Goal: a volume per atom of 13.277 Å³ for MgCdHF3 (Cmcm), within 0.010 Å³, by varying the biaxial strain in the (001) plane. All runs use PET-OMat-S in UPET. The available settings are 0, +0.5, +1 and +1.5 %. Runs at other settings are not possible.

Run 1 at 0 %: 13.091 Å³.

It is known that stretching a crystal usually gives it more volume. As the value so far is too low, +0.5 % is chosen next and yields 13.160 Å³.

Drawing a straight line through the last two runs puts the target at about +1.35 %. The run at +1.5 %, nearest to it, gives 13.303 Å³.

The target lies between the results at +0.5 % and +1.5 %, so the next run is at +1 %, between them. It gives 13.231 Å³.

The target 13.277 Å³ lies between the results for the neighbouring settings +1 % and +1.5 %, but neither is within the tolerance. The closest is +1.5 %, with 13.303 Å³. A straight line between the two results reaches the target at about +1.32 %.